# Which of the crystals that contain titanium meets a target c-axis Drude plasma energy

We look for the crystal among 15 crystals that contain titanium whose c-axis Drude plasma energy is 3.566 eV, within 0.090 eV, and calculate the c-axis Drude plasma energy of one candidate at a time with PBE in VASP.

For each candidate, earlier calculations already provide the volume per atom. The following table summarises these values.

```
candidate	structure	volume per atom (Å³)
TiWC	P3m1	12.6
TiCrC	R3m	11.4
HfTiC	R3m	14.8
TiWMoC2	R3m	11.7
ZrTiC2	P4/mmm	11.7
TiTaC2	P4/mmm	10.7
TiGaCoNi	P4mm	12.9
TiAlP2	P-4m2	21.5
HfTiSnN3	P3m1	13.6
TiCoRuW	P4mm	14.0
Ti2CrCN2	P3m1	9.5
TiAu4	I4/m	17.3
Hf2TiC2N	P3m1	11.6
TiNiRuW	P4mm	14.3
TiCuRuW	P4mm	14.6
```

The search draws on a trend among crystals that contain titanium: in earlier results, those with a larger volume per atom mostly show a lower c-axis Drude plasma energy.

A calculation for HfTiSnN3, the first candidate, yields 0.517 eV.

To raise the result, the next candidate is Ti2CrCN2, whose volume per atom of 9.5 Å³ is smaller. It gives 3.508 eV.

With this result, the search has found the crystal it looks for.